For ZnSnAs2 (I-42d), we look for the share of As replaced by P at which the maximum zone-centre vibration frequency equals 250 cm⁻¹ within a tolerance of 5 cm⁻¹. The answer is found by running MACE-MPA-0+D3(BJ) calculations in MACE at several settings. Runs can be carried out at 0, 25, 50, 75 and 100 % and at no other settings.

The initial run is made at 75 % and gives 336 cm⁻¹.
The result is too high, but one run cannot show which way the setting should change, so the next calculation is done at 50 %. It gives 332 cm⁻¹.
Since the last change helped but did not go far enough, the next calculation is placed at 25 %, beyond the previous setting. It gives 319 cm⁻¹.
The last step went in the right direction but not far enough, so the next run is made further on, at 0 %, and gives 249 cm⁻¹.
This is within the tolerance of the target, so the search ended here after four runs.